We want the pressure at which Zn4Te2SeS (Amm2) has a minimum direct gap of 0.947 eV, with a tolerance of 0.006 eV. Each run is a PBEsol calculation in VASP 6.6.1. Only the following settings can be used in a run: 0, 2, 4 and 6 GPa.

Run 1 is at 0 GPa and gives 0.850 eV. The result of the first run, made at the edge of the range of settings, was below the target. This leaves settings on one side only. Of these, 2 GPa is run next, with the result 0.909 eV.

The linear estimate from the last two runs is about 3.3 GPa. At 4 GPa, the nearest available setting, the result is 0.951 eV. The value is close enough to the target of 0.947 eV, so no further run is needed.